### Biaxial strain in the (0001) plane as a route to a target density in MoSn3S8 (R-3m)

The biaxial strain in the (0001) plane is varied until the density of MoSn3S8 (R-3m) comes to 3.942 g/cm³, within 0.010 g/cm³. The runs use PBE in GPAW 26.7.0. Runs can only be done at -1.2, 0, +1.2 and +2.4 %.

The first setting is 0 %, and it gives 4.093 g/cm³. So far the result is too high. It is known that stretching a crystal usually lowers its density. This points to +1.2 % as the next setting, which gives 4.013 g/cm³. A straight line through the last two points crosses the target at about +2.3 %. Of the available settings, +2.4 % is nearest. It gives 3.939 g/cm³. That meets the target within the tolerance, so the search finishes with three runs.